The aim of this search is a change in volume per atom of 2.8 % within 0.2 % among 12 chlorine-doped crystals. The change in volume per atom of each candidate was calculated individually with r2SCAN in VASP. For reference, the candidates and their distance to the site's neighbours, known from earlier calculations, are:

<table>
<tr><th>candidate</th><th>crystal structure</th><th>defect</th><th>mean distance to neighbours (Å)</th></tr>
<tr><td>Ta2NbN3</td><td>Amm2</td><td>Cl-doped, cell of 30 atoms</td><td>2.36</td></tr>
<tr><td>HfWN2</td><td>P-6m2</td><td>Cl-doped, cell of 36 atoms</td><td>2.37</td></tr>
<tr><td>FeS2</td><td>Pnnm</td><td>Cl-doped, cell of 24 atoms</td><td>2.37</td></tr>
<tr><td>Sr3Hf2TaO9</td><td>P4/mmm</td><td>Cl-doped, cell of 30 atoms</td><td>2.44</td></tr>
<tr><td>MgZnO2</td><td>C2/m</td><td>Cl-doped, cell of 36 atoms</td><td>2.37</td></tr>
<tr><td>Ti3CrN4</td><td>P4/mmm</td><td>Cl-doped, cell of 32 atoms</td><td>2.39</td></tr>
<tr><td>Cd3Hg3Te4S2</td><td>Pm</td><td>Cl-doped, cell of 24 atoms</td><td>2.98</td></tr>
<tr><td>TiMoP2</td><td>Imm2</td><td>Cl-doped, cell of 36 atoms</td><td>2.54</td></tr>
<tr><td>Mg3ZnTe4</td><td>P-43m</td><td>Cl-doped, cell of 32 atoms</td><td>2.98</td></tr>
<tr><td>HgTe</td><td>zinc blende</td><td>Cl-doped, cell of 32 atoms</td><td>3.02</td></tr>
<tr><td>ScZrAgS4</td><td>Imma</td><td>Cl-doped, cell of 28 atoms</td><td>2.76</td></tr>
<tr><td>CsRbIBr</td><td>P4/mmm</td><td>Cl-doped, cell of 32 atoms</td><td>3.63</td></tr>
</table>

In earlier results for chlorine-doped crystals, the ones whose distance to the site's neighbours is larger mostly have a change in volume per atom that is smaller. This trend, which I apply only within chlorine-doped crystals, guided the choice.

The first candidate is Cl-doped TiMoP2, whose change in volume per atom comes out as 0.4 %.

Since the result falls short of the target, the next candidate has a smaller distance to the site's neighbours. I took Cl-doped Ta2NbN3 (2.36 Å) and obtained 2.9 %.

That is within the tolerance of the target, and I stopped the search at this crystal.